Screening crystals of space group P1 for a target Debye temperature

I ask which of 11 crystals of space group P1 has a Debye temperature of 415 K, within 20 K, and calculate the Debye temperature for one candidate at a time with MACE-MPA-0 in MACE 0.3.16.

For each candidate, the table gives its mean nearest-neighbour distance from earlier calculations.

| candidate | mean nearest-neighbour distance (Å) |
|---|---|
| TaNbSb2O10 | 1.939 |
| Si3SnO8 | 1.658 |
| ScAl6Ga4InN12 | 1.924 |
| NaLi7B4O10 | 1.611 |
| MgZnCdO3 | 2.022 |
| MgZn3Cd2O6 | 2.029 |
| HfSi2GeO8 | 1.802 |
| Zn4Si3GeN8 | 1.841 |
| ZrTiV2O8 | 1.887 |
| PdPt3Te7Se | 2.710 |
| TiGe3As4O2 | 2.088 |

For crystals of space group P1, earlier results show that a lower Debye temperature mostly comes with a larger mean nearest-neighbour distance. This guides my choice among the candidates.

A first calculation, for HfSi2GeO8, gives a Debye temperature of 638 K. Since the result lies above the target, I choose a candidate with a larger mean nearest-neighbour distance. It is TiGe3As4O2 (2.088 Å), and the result is 216 K. Drawing a straight line through the two latest results, I expect the target at a mean nearest-neighbour distance of roughly 1.953 Å. Among those left, TaNbSb2O10, at 1.939 Å, is nearest, and I obtain 481 K. A straight line through the last two results puts the target at a mean nearest-neighbour distance of about 1.976 Å. Of the candidates left, MgZnCdO3 comes nearest with 2.022 Å, and it gives 344 K. After four runs, I have not found a suitable crystal. The results and the search rule place the mean nearest-neighbour distance of the wanted crystal between 1.939 Å and 2.022 Å, and no candidate left untried lies in that interval. The nearest value I obtained was 481 K, for TaNbSb2O10.